## How the uniaxial strain along x controls the shortest interatomic distance of Re (hcp)

The question here is at which uniaxial strain along x the shortest interatomic distance of Re (hcp) reaches 2.749 Å, within 0.001 Å, and we answer it with PBE calculations in the unnamed code. Keep in mind, though, that runs are possible at -2.5, -2, -1.5, -1, -0.5, 0, +0.5, +1, +2, +2.5 and +3 % and nowhere in between.

We start at 0 %, which gives 2.755 Å.

What we have so far is too high. Physics helps here: stretching a crystal usually moves its atoms apart. Following that, the next setting is -2 %, and it gives 2.721 Å.

The linear estimate from the last two runs is about -0.35 %. We take -0.5 %, as close as we can get, which gives 2.752 Å.

The target is somewhere between -2 % and -0.5 %. We pick -1 %, which lies between them, and that gives 2.749 Å.

That is within the tolerance of the target, so the search stops here.